The biaxial strain in the (0001) plane at which MgZnO2 (R3m) reaches a chosen strain normal to the plane

The task is to find the biaxial strain in the (0001) plane at which MgZnO2 (R3m) has a strain normal to the plane of 1.079 %, to within 0.100 %. The strain normal to the plane is calculated with PBE in VASP 6.6.1. The available settings are -1.6, -0.8, +0.8 and +1.6 %, and no other values can be run.

At +1.6 %, the first calculation gives -1.075 %. The value so far is too low. Since a crystal that is stretched in a plane usually gets thinner across it, the next setting to try is -0.8 %, which gives 0.547 %. A linear estimate based on the last two runs gives about -1.59 %. Running at the nearest setting, -1.6 %, yields 1.103 %. This is within the tolerance of the target, so the search ends here.

The table below lists every run described above, in the order in which it was made.

\begin{tabular}{lr}
\hline
strain (\%) & normal strain (\%) \\
\hline
1.6 & -1.075 \\
-0.8 & 0.547 \\
-1.6 & 1.103 \\
\hline
\end{tabular}